### Picking one of the crystals that contain selenium by its maximum zone-centre phonon frequency without LO shift

Among 11 crystals that contain selenium, I looked for one with a maximum zone-centre phonon frequency without LO shift of 193 cm⁻¹ to within 5 cm⁻¹. The calculations were done with PBEsol in GPAW 26.7.0, one candidate at a time. We already have the volume per atom of each candidate from earlier calculations. I have listed them here:

```
candidate  structure  volume per atom (Å³)
Na2CaSe2        Ibam                  29.7
MgZnTeSe        Pmm2                  27.2
RuSe2           Pnnm                  17.9
Zn2HgSe2S      I-4m2                  23.3
MgPbSe2          R3m                  31.5
FeSe2           Pnnm                  16.0
NaAuSe      P6_3/mmc                  22.7
Zn3Se2S        I-4m2                  21.2
Ba3GeSe4      P4/mmm                  32.5
MgTiSe3          R-3                  21.7
HgPbSe2         P3m1                  33.3
```

In earlier results for crystals that contain selenium, the ones with a larger volume per atom were mostly the ones whose maximum zone-centre phonon frequency without LO shift was lower, and that guided the order of the search.

The first calculation, for RuSe2, gave 289 cm⁻¹.

The value is too high, so the next choice was MgZnTeSe, whose volume per atom is larger at 27.2 Å³. It came out at 284 cm⁻¹.

That is too high, so the next candidate has a larger volume per atom: HgPbSe2, with 33.3 Å³. It gave 170 cm⁻¹.

From the two latest results, a straight line suggests a volume per atom of roughly 32.1 Å³. Among the remaining candidates, Ba3GeSe4 is closest with 32.5 Å³. Its result was 192 cm⁻¹.

Since that is close enough to 193 cm⁻¹, this crystal is the one the search was meant to find, and the search ends after four runs.